The goal is a density of 5.08 g/cm³, within 0.40 g/cm³, found among 13 crystals of two elements. The density of each candidate is calculated in turn with vdW-DF2 in VASP 6.6.1.

The mean atomic mass of each candidate is known in advance and listed here.

\begin{tabular}{lrr}
\hline
candidate & structure & mean atomic mass (u) \\
\hline
CaNi2 & cubic Laves & 52 \\
SiC & zinc blende & 20 \\
NbRh & P4/mmm & 98 \\
TaF3 & ReO3 type & 59 \\
TiO2 & P4\_2/mnm & 27 \\
ScAl3 & Cu3Au type & 31 \\
CdO & rock salt & 64 \\
Mg3Sb2 & P-3m1 & 63 \\
PbSe & rock salt & 143 \\
NbIr & P4/mmm & 143 \\
ScS & rock salt & 39 \\
SnO2 & rutile & 50 \\
HfC & rock salt & 95 \\
\hline
\end{tabular}

For crystals of two elements, the mean atomic mass and the density have mostly risen together in earlier results. So we pick candidates with that in mind. Candidate one is TiO2, which gives 3.99 g/cm³. The last result sits below the target. Next comes ScS, with its higher mean atomic mass of 39 u, and it gives 3.36 g/cm³. ScS went the wrong way, which shows that the mean atomic mass alone does not settle it. Since the result is too low, we turn to TaF3, which has a higher mean atomic mass (59 u). It gives 5.37 g/cm³. Found it after three runs. The search ends.